Task: among 12 crystals that contain scandium, find one with a Young's modulus of 285 GPa, within 10 GPa. Method: LDA. Program: Quantum ESPRESSO 7.5. One candidate per run. Earlier calculations give the mean nearest-neighbour distance of each candidate. The table lists them.

```
candidate    structure  mean nearest-neighbour distance (Å)
Sc4CuAg3         Im-3m                                 2.86
Sc3InN           Pm-3m                                 2.37
YScGaN3           P3m1                                 2.22
BaScO2F         P4/mmm                                 2.22
ScPd3       Cu3Au type                                 2.76
YScInN3           P3m1                                 2.28
Y2ScAlN4          Cmmm                                 2.20
ScPd2Sn        Heusler                                 2.78
YSc2AlN4          P2/m                                 2.19
ScPt2      cubic Laves                                 2.75
Sc3AlN           Pm-3m                                 2.34
ScAlGa2N4         Cmmm                                 2.06
```

For crystals that contain scandium, earlier results link mean nearest-neighbour distance and Young's modulus. A larger mean nearest-neighbour distance mostly comes with a lower Young's modulus. The choice below follows this.

Run 1 is for YSc2AlN4. It gives 355 GPa. Too high. So the next candidate has a larger mean nearest-neighbour distance. This is Sc3InN, at 2.37 Å. Result: 226 GPa. A straight line through the last two results puts the target at a mean nearest-neighbour distance of about 2.29 Å. Of the candidates left, YScInN3 comes nearest with 2.28 Å, and it gives 280 GPa. This is the crystal we were looking for. No further candidate is needed.